The aim here is to find the strain along a shortest lattice vector under uniaxial stress at which Sb4Te2SeS3 (single layer) has a band gap of 0.574 eV to within 0.007 eV. We address this with LDA in SIESTA 5.4.2. Structural relaxation was carried out separately, with PBEsol, ahead of these calculations. Runs are available at 0, +1, +2 and +4 % and at no other settings.

At 0 %, the starting point, the result is 0.627 eV. Because the first run was already at a limit of the range and came out too high, the remaining choices all fall on one side. +2 % was next in line and produced 0.570 eV.

This meets the target of 0.574 eV within the tolerance, which concludes the search. For exactly 0.574 eV, interpolating between the runs gives a setting of about +1.86 %.